Setting the volume per atom of Mo4Se3S5 (Pm) by means of the biaxial strain in the (001) plane

To find the biaxial strain in the (001) plane that gives Mo4Se3S5 (Pm) a volume per atom of 18.021 Å³ within 0.040 Å³, I ran a series of PBE+D3(BJ) calculations with VASP. I could run the calculations only at the following settings: -2.4, -1.6, -0.8 and 0 %.

The starting point was 0 %, where the value came out as 18.263 Å³.
It is known that stretching a crystal usually gives it more volume. Because the current value was too high, this pointed to -1.6 % as the next setting, and the run there gave 17.791 Å³.
The last two runs, joined by a straight line, point to about -0.82 %. I therefore calculated at -0.8 % and obtained 18.027 Å³.
This is within the tolerance, so the search ended there after three runs.